Our task is to find, among 10 crystals that contain aluminium, a crystal whose effective hole mass equals 0.281 mₑ within 0.010 mₑ. Calculations with PBEsol in VASP are carried out for one candidate at a time. The table below lists the band gap of the candidates, as obtained in earlier calculations.

| candidate | band gap (eV) |
|---|---|
| AlAuS2 (P6_3/mmc) | 1.40 |
| AlGa3Cd2S8 (C2) | 2.29 |
| Al3InP4 (I-42m) | 1.56 |
| Al6Sb3As2P (Pmm2) | 0.38 |
| Al3AsP2 (I-4m2) | 1.35 |
| Al3In2P5 (Imm2) | 1.46 |
| TaAlPb2O6 (Fm-3m) | 2.62 |
| AlGa5As4P2 (Pmm2) | 1.04 |
| Al2In3As4P (Cm) | 0.55 |
| AlIn2As3 (C222) | 0.33 |

Since earlier results for crystals that contain aluminium show that a larger band gap mostly accompanies a larger effective hole mass, we let the band gap guide the choice.

The first calculation, for AlGa5As4P2, yields an effective hole mass of 0.147 mₑ.

The result falls short of the target. We therefore turn to Al3InP4, whose band gap is larger at 1.56 eV, and obtain 0.312 mₑ.

Assuming a straight-line relation between the last two results, we arrive at a band gap of about 1.46 eV. Taking Al3In2P5, at 1.46 eV the nearest remaining, we find 0.286 mₑ.

The value is within the tolerance of the target, and this crystal is the one sought.